Screening crystals of space group P-4m2 for their maximum zone-centre phonon frequency without LO shift

This section describes a search among 12 crystals of space group P-4m2 for a maximum zone-centre phonon frequency without LO shift of 168.4 cm⁻¹, allowing 20.0 cm⁻¹. Candidates are calculated one at a time with MACE-MPA-0 in MACE 0.3.16.

The following table gives the volume per atom for each candidate. All values come from earlier calculations.

| candidate | volume per atom (Å³) |
|---|---|
| In2Au2SnSb | 25.83 |
| Zr2FeBiTe2 | 22.98 |
| Cs2Ba2Br3Cl3 | 47.04 |
| Ni3Ag3Sn2 | 15.89 |
| SiSnC2 | 13.29 |
| Nb2Co8CuMo | 12.29 |
| HfSi3C4 | 11.82 |
| Fe3Co2Cu7 | 11.94 |
| LiTlSnAs2 | 31.16 |
| ScZnGaC2 | 14.03 |
| LiMg2Sc3In2 | 22.06 |
| Cr3Fe3Ni2P2 | 13.49 |

Among crystals of space group P-4m2, a larger volume per atom mostly goes with a lower maximum zone-centre phonon frequency without LO shift, as earlier results show. This tells us which candidates to try first.

Our first calculation is for Nb2Co8CuMo, and the result is 308.4 cm⁻¹. The result lies above the target, and we therefore turn to a crystal with a larger volume per atom: LiMg2Sc3In2, whose volume per atom is 22.06 Å³. It gives 286.7 cm⁻¹. Too high. Following the rule of thumb, we move to a larger volume per atom and calculate In2Au2SnSb (25.83 Å³), which gives 125.8 cm⁻¹. The linear estimate from the last two results is a volume per atom of about 24.83 Å³. Among the remaining crystals, Zr2FeBiTe2, with 22.98 Å³, is nearest, and its value is 161.5 cm⁻¹. This crystal therefore meets the target of 168.4 cm⁻¹ within the tolerance, and the search ends after four runs.